Among 11 crystals that contain strontium, the aim is an elastic constant C12 of 57.33 GPa within 2.00 GPa. Candidates are calculated one after another with SevenNet-l3i5+D3(BJ) in SevenNet. Listed below is the mean nearest-neighbour distance for each candidate, as found in earlier calculations.

```
candidate       structure  mean nearest-neighbour distance (Å)
SrO             rock salt                                 2.58
Sr3TaAl3Si2O14       P321                                 1.82
SrSe            rock salt                                 3.11
Sr2ScTaO6          P4/mmm                                 2.14
Sr2SiCO6              R32                                 1.65
SrS             rock salt                                 2.99
SrTe            rock salt                                 3.31
Sr3TaGa3Si2O14       P321                                 1.85
Sr2HfTiO6            P4mm                                 2.10
Sr2NF                R-3m                                 2.61
Sr2ScBiO6          P4/mmm                                 2.21
```

Earlier results for crystals that contain strontium show that those with a larger mean nearest-neighbour distance mostly have a lower elastic constant C12. This guides the choice of candidates. For Sr2HfTiO6, the first candidate, the result is 110.26 GPa. This is too high, so a crystal with a larger mean nearest-neighbour distance comes next: SrSe, whose mean nearest-neighbour distance is 3.11 Å. It gives 19.57 GPa. A straight line through the last two results puts the target at a mean nearest-neighbour distance of about 2.69 Å. Of the candidates left, Sr2NF comes nearest (2.61 Å), and it gives 31.75 GPa. With the value below the target, Sr2ScBiO6 is tried next for its smaller mean nearest-neighbour distance of 2.21 Å. The result is 58.20 GPa. The target of 57.33 GPa is met within the tolerance by this crystal, and no further candidates are needed.